The question here is which pressure gives In2SbP (R3m) a change in volume per atom of -8.968 %, within 0.400 %, and we settled it with PBEsol calculations in CP2K. Calculations are available only at 2, 4, 6 and 8 GPa, so the answer is limited to these settings.

The first run, at 2 GPa, gives -3.627 %.

With the first run at an extreme setting giving too high a value, there was only one way to go, and 6 GPa was run next, giving -9.195 %.

The result falls within the tolerance, so no further runs are needed. In total the search took two runs.